To find the thickness of a film with (0001) faces that brings the mean nearest-neighbour distance of K3P (P6_3/mmc) to 3.3647 Å, within a tolerance of 0.0040 Å, a sequence of PBE calculations was run with ABINIT 10.8.3. Only the settings 5.1, 10.1, 15.2 and 20.3 Å are accessible to the calculations, which restricts the comparison to these points.

The first run, at 20.3 Å, gives 3.3422 Å.

A value that is too low at the very end of the range leaves only the settings on one side to be tried, and the search accordingly moved to 10.1 Å, where the result was 3.3643 Å.

As this result falls within the tolerance around the target of 3.3647 Å, the search stopped at this point.